The search looks among 12 crystals that contain boron for one with a shear modulus of 309.82 GPa, within 8.00 GPa. Each candidate is calculated in turn with MACE-MPA-0 in MACE.

For each candidate, the volume per atom was calculated earlier. These values appear below.

<table>
<tr><th>candidate</th><th>volume per atom (Å³)</th></tr>
<tr><td>InBAsP (Pmn2_1)</td><td>19.6</td></tr>
<tr><td>B3P2N (Imm2)</td><td>10.1</td></tr>
<tr><td>Fe3NiB2 (Fmm2)</td><td>9.0</td></tr>
<tr><td>LaCr2BO6 (R32)</td><td>11.1</td></tr>
<tr><td>AlBO3 (R-3c)</td><td>8.2</td></tr>
<tr><td>In2BAsP2 (Imm2)</td><td>22.0</td></tr>
<tr><td>Ga3BP2N2 (P-4m2)</td><td>13.8</td></tr>
<tr><td>FePdB2 (I-4m2)</td><td>9.2</td></tr>
<tr><td>Sc2Hf3BC4 (R3m)</td><td>13.1</td></tr>
<tr><td>ScNbB2 (Pmn2_1)</td><td>12.1</td></tr>
<tr><td>BN (zinc blende)</td><td>6.0</td></tr>
<tr><td>VCrB4 (Immm)</td><td>7.6</td></tr>
</table>

In crystals that contain boron, the volume per atom and the shear modulus mostly move in opposite directions, as earlier results show. Those with a larger volume per atom thus tend to have a lower shear modulus. This guided the search.

The first candidate is In2BAsP2. Its shear modulus is 26.68 GPa. The result is too low. The next crystal, BN, has a smaller volume per atom of 6.0 Å³. It yields 307.04 GPa. The search ends with BN. Its value of 307.04 GPa meets the target.